**Screening hafnium-doped crystals that contain oxygen for a target maximum gap near the Fermi level**

Among 9 hafnium-doped crystals that contain oxygen, one with a maximum gap near the Fermi level of 2.452 eV, within 0.090 eV, is sought. Calculations use PBE in the unnamed code, one candidate per run.

Earlier calculations give the change in volume per atom for each candidate:

```
candidate   crystal structure                      defect  change in volume (%)
TaNbAl2O8                Pnc2  Hf-doped, cell of 48 atoms                  1.02
TaNb2BiO10               Amm2  Hf-doped, cell of 28 atoms                  4.00
TiCoO3                    R-3  Hf-doped, cell of 40 atoms                  1.67
LuYAl2O6                 Imm2  Hf-doped, cell of 40 atoms                 −0.23
ZrTiPb2O6                Pmm2  Hf-doped, cell of 40 atoms                 −0.68
Zr3TiO8                 I-42m  Hf-doped, cell of 48 atoms                 −0.09
TaNbO5                   Immm  Hf-doped, cell of 28 atoms                  1.57
V2ZnO6                     C2  Hf-doped, cell of 36 atoms                  2.88
La4Ti3O12                 R-3  Hf-doped, cell of 38 atoms                 −1.39
```

Earlier results for hafnium-doped crystals that contain oxygen mostly pair a larger change in volume per atom with a smaller maximum gap near the Fermi level. The next candidate is chosen on that basis.

Starting with Hf-doped La4Ti3O12, the calculated maximum gap near the Fermi level is 2.663 eV. The value is too high. Hf-doped ZrTiPb2O6, whose change in volume per atom is larger at −0.68 %, gives 2.396 eV. The target is met within the tolerance, and this crystal ends the search.